## Control of static permittivity in HfS2 (CdI2 type) by biaxial strain in the (0001) plane

The task is to find the biaxial strain in the (0001) plane at which HfS2 (CdI2 type) has a static permittivity of 30.7, to within 0.2. Calculations with PBE+D3(BJ), run in VASP 6.6.1, are used for this. Calculations are available only at the following settings: -3.6, -2.4, -1.2 and 0 %.

The first run, at 0 %, gives 30.1.

Since the first run sat at the end of the available range and fell short of the target, the remaining candidates all lie on one side. -1.2 % is taken next and yields 30.7. Since this value is within the tolerance, no further run is needed. In total, the search took two runs.